Picking out a crystal of wanted maximum zone-centre phonon frequency without LO shift from crystals that contain platinum

The goal is a maximum zone-centre phonon frequency without LO shift of 305.98 cm⁻¹, within 10.00 cm⁻¹, among 11 crystals that contain platinum. Each candidate is calculated in turn, using PET-OMat-S in UPET.

The table below lists the mean atomic mass of each candidate, which is already known.

```
candidate              mean atomic mass (u)
Ti4NiPt3Ge4 (R3m)                     93.83
Co3Pt2Si10 (R-3m)                     56.52
CoPt2RuSi4 (Pm)                       82.81
Li2Pt (P6/mmm)                        69.65
LiTiFePt (F-43m)                      76.43
FeCuPt2F12 (P-1)                      46.10
TaTlPt (half-Heusler)                193.47
CoPtSiGe (P4mm)                       88.68
GaInPt (half-Heusler)                126.54
Ni2PdPt (R3m)                        104.72
Cu2PtRh (P4/mmm)                     106.27
```

Guiding the search is a trend seen earlier in crystals that contain platinum, whose members with a higher mean atomic mass mostly show a lower maximum zone-centre phonon frequency without LO shift.

A first run on Co3Pt2Si10 yields 389.34 cm⁻¹.

Above target, so we choose a higher mean atomic mass. CoPt2RuSi4 (82.81 u) gives 458.97 cm⁻¹.

Against expectation, CoPt2RuSi4 took the value away from the target. Clearly more than mean atomic mass matters here, and the search goes on. With the result too high, we turn to GaInPt, which has a higher mean atomic mass (126.54 u). Result: 147.51 cm⁻¹.

The linear estimate from the last two results is a mean atomic mass of about 104.29 u. Ni2PdPt, with 104.72 u, is nearest among those left and gives 273.22 cm⁻¹.

A straight line through the last two results puts the target at a mean atomic mass of about 99.03 u. Of the candidates left, Ti4NiPt3Ge4 comes nearest with 93.83 u, and it gives 301.79 cm⁻¹.

With this result, the crystal that was looked for is found after five runs.